The search covers 12 crystals that contain zinc for a transverse speed of sound of 3.4 km/s, within 0.1 km/s. Each candidate is run separately with PBE in VASP. Earlier calculations give the mean nearest-neighbour distance of each candidate:

```
candidate            mean nearest-neighbour distance (Å)
Zn2RhRu (Heusler)                                   2.62
ZnCd3Se3S (R3m)                                     2.51
KNaZn2F6 (Fm-3m)                                    2.22
ZnGeN2 (R-3m)                                       2.10
MgSc4ZnN4F4 (F-43m)                                 2.06
Zn5TeC2 (P-62m)                                     2.12
Zn3HgTe4 (P3m1)                                     2.70
ZnSiO3 (C2/m)                                       1.78
MgZn2CdSe4 (P-42m)                                  2.53
ZnCdHgSe3 (P3m1)                                    2.59
Zn3Te2Se (P3m1)                                     2.58
MgSc4ZnO8 (F-43m)                                   2.07
```

Since a larger mean nearest-neighbour distance has mostly meant a lower transverse speed of sound for crystals that contain zinc in earlier results, the next candidate is picked by its mean nearest-neighbour distance. The first candidate, Zn5TeC2, gives 2.3 km/s. To go up, the next choice is ZnSiO3, whose mean nearest-neighbour distance of 1.78 Å is smaller. It gives 3.6 km/s. This is too high. The next candidate should have a larger mean nearest-neighbour distance. MgSc4ZnO8, at 2.07 Å, gives 4.4 km/s. MgSc4ZnO8 breaks the rule of thumb and moves away from the target. Since mean nearest-neighbour distance is not all that counts, the search goes on. To come down, the next choice is ZnGeN2, whose mean nearest-neighbour distance of 2.10 Å is larger. It gives 3.4 km/s. With this result the search has found its crystal, after four runs.